**Effect of share of Sb replaced by As on the lattice parameter a of GaAlSb2 (P-4m2)**

At what share of Sb replaced by As does the lattice parameter a of GaAlSb2 (P-4m2) come to 4.33 Å, within 0.02 Å? Calculations with PET-OMAD-S in UPET 0.3.1 answer this. The runs are restricted to 0, 25, 50, 75 and 100 %.

At 100 % the result is 4.01 Å.

With the first run at the end of the range already too low, the remaining candidates lie on one side. Of these, 50 % comes next and gives 4.18 Å.

A straight line through the last two runs reaches the target at about 6 %, and the nearest available setting, 0 %, gives 4.34 Å.

This meets the target within the tolerance and concludes the search.